To find a crystal among 11 crystals that contain gallium with a band gap of 1.60 eV (within 0.10 eV), I calculated candidates one at a time using AM05 in VASP. For the structures themselves, a prior relaxation with r2SCAN was used. For all candidates, the mean atomic mass is known beforehand:

| candidate | structure | mean atomic mass (u) |
|---|---|---|
| TaNbGa2O8 | P2 | 45.1 |
| GaInO3 | C2/m | 46.5 |
| AlGa2In2Sb5 | R3m | 100.5 |
| GaIn5N6 | P3m1 | 60.7 |
| GaPbBiTe4 | I-4m2 | 142.3 |
| Ga2CdS4 | spinel | 54.3 |
| Ga2HgS4 | I-4 | 66.9 |
| GaInP2 | P3m1 | 61.6 |
| GaIn5P6 | P3m1 | 69.1 |
| Ga2HgSe4 | I-4 | 93.7 |
| Ga2O3 | R-3c | 37.5 |

Going by earlier results for crystals that contain gallium, those with a higher mean atomic mass mostly have a smaller band gap. This guides which one to try. For AlGa2In2Sb5, the first candidate, the calculation gives 0.00 eV. The value falls short, so the choice falls on Ga2CdS4, which has a lower mean atomic mass of 54.3 u. It gives 1.37 eV. Based on a straight line through the previous two results, a mean atomic mass of about 46.5 u should do it. That makes GaInO3 (46.5 u) the best choice left, and it gives 1.53 eV. With that, the search is over, since this crystal meets the target within tolerance.